Finding the pressure that gives RhSn (P2_13) a chosen mean nearest-neighbour distance

The question here is which pressure brings the mean nearest-neighbour distance of RhSn (P2_13) to 2.670 Å, with a tolerance of 0.001 Å. The runs were done with PBEsol in VASP 6.6.1. Runs are possible only at the following settings: 0, 1.5, 3 and 4.5 GPa.

We start at 0 GPa and obtain 2.686 Å. The current result is too high. We know that pressure usually brings the atoms closer together, so we move to 3 GPa, and the value there is 2.676 Å.

From the last two runs, a linear estimate places the target at about 4.8 GPa. At 4.5 GPa, the nearest available setting, we obtain 2.671 Å. This meets the target of 2.670 Å within the tolerance, so no further runs are needed. In total the search took three runs.

The following table gives each of these runs in turn, from first to last.

| pressure (GPa) | mean nearest-neighbour distance (Å) |
|---|---|
| 0 | 2.686 |
| 3 | 2.676 |
| 4.5 | 2.671 |